On the biaxial strain in the (010) plane required for a target band gap in Zn2Sn2AsP3 (C2)

This section determines the biaxial strain in the (010) plane at which the band gap of Zn2Sn2AsP3 (C2) reaches 0.487 eV, within 0.009 eV. The answer is obtained from PBEsol calculations in Quantum ESPRESSO. The available runs are restricted to the settings -1, 0, +1 and +2 %.

The first run, at 0 %, gives 0.558 eV.
As the value is too high and its dependence on the setting is not yet known, the next run is placed at +1 %. It gives 0.486 eV.
The value is within the tolerance of the target, so the search stops here, after two runs in total.